For Ba3Ti2SnO9 (Amm2), we seek the strain along [001] under uniaxial stress giving a minimum direct gap of 2.63 eV, with a tolerance of 0.01 eV, from PBE calculations carried out in CP2K. Calculations are available only at 0, +0.8, +1.6 and +2.4 %.

We begin at 0 %, which gives 2.45 eV. Starting from an extreme setting, the first run fell short of the target. With one side of the range excluded, +1.6 % was chosen next and gave 2.61 eV. We continue in the same direction to +2.4 %, since the previous step did not go far enough. This gives 2.68 eV. Although 2.63 eV falls between the results for the adjacent settings +1.6 % and +2.4 %, neither lies within the tolerance. The closest result is 2.61 eV, from +1.6 %. A linear estimate between the two places the target at about +1.83 %.